### Search over pressure for a target lattice parameter a in CoRu3Si4 (Pm)

At which pressure does the lattice parameter a of CoRu3Si4 (Pm) come to 5.6556 Å, within 0.0020 Å? PET-OMat-S calculations in UPET were used to find out. The calculations could be set up at 0, 2, 4 and 6 GPa and at no other settings.

The search started at 4 GPa, which gave 5.6305 Å.
The last result was too low. The next setting, 0 GPa, was chosen on the side indicated by the fact that pressure usually shortens the lattice parameters. It gave 5.6570 Å.
That value lay within the tolerance, and the search was closed.
For reference, interpolating between the runs gave about 0.21 GPa for exactly 5.6556 Å.